**Crystals that contain magnesium: selection by effective hole mass**

The question addressed was which of 15 crystals that contain magnesium would have an effective hole mass of 1.22 mₑ with a tolerance of 0.06 mₑ. Calculations with r2SCAN in GPAW were performed on one candidate at a time.

For each candidate, the minimum direct gap obtained in earlier calculations is listed in the table that follows.

| candidate | minimum direct gap (eV) |
|---|---|
| MgBrF (P6_3/mmc) | 4.6 |
| Mg2GeSnO6 (Cc) | 2.9 |
| BaCaMgTeO6 (F-43m) | 3.4 |
| MgZn3O4 (I-42m) | 1.8 |
| MgZnO2 (Pmmn) | 3.0 |
| Mg3Zn3In4N8 (C2) | 0.3 |
| Mg2ZnCdS4 (Cm) | 2.6 |
| MgCuP (P4/nmm) | 0.9 |
| MgCl2 (rutile) | 5.6 |
| Mg2AlCuTe4 (I-42m) | 1.9 |
| MgPbTeSe (P3m1) | 2.1 |
| Ca2Mg4Bi3Sb (P3m1) | 1.5 |
| MgWN2 (P6_3/mmc) | 1.9 |
| BaSrMgTeO6 (F-43m) | 3.3 |
| MgZn2Se3 (Imm2) | 2.3 |

In earlier results for crystals that contain magnesium, crystals whose minimum direct gap was larger mostly also had a larger effective hole mass. Candidates were chosen with this in mind. MgZn3O4 was calculated first, and its effective hole mass was found to be 0.76 mₑ. To raise the result, a candidate with a larger minimum direct gap was selected, namely MgZn2Se3 (2.3 eV). It gave 0.37 mₑ. Contrary to the rule of thumb, the calculation for MgZn2Se3 led away from the target. The minimum direct gap was therefore not a complete guide. Being too low, the result led to the choice of BaSrMgTeO6, a crystal with a larger minimum direct gap of 3.3 eV, which yielded 1.21 mₑ. This crystal satisfied the requirement of 1.22 mₑ, and the search closed after three runs.